Search over biaxial strain in the (0001) plane for a target in-plane stress in C (P6_3/mmc)

Calculations with optB88-vdW in VASP were used to determine at which biaxial strain in the (0001) plane the in-plane stress of C (P6_3/mmc) comes to -10.13 GPa, within 1.00 GPa. Runs are available at -1, -0.5, +0.5 and +1 % and at no other settings, which means the setting in question can only be one of these.

The first run, at -0.5 %, gives -6.33 GPa. It is known that more stretching needs more tensile stress. With the current value too high, this pointed the search toward -1 %, and the run there gave -12.99 GPa. Here the search stops short of success: the target -10.13 GPa lies between the results for -1 % and -0.5 %, with no setting in between, and neither result is within the tolerance. The closer one is -1 %, at -12.99 GPa, and linear interpolation suggests about -0.79 %.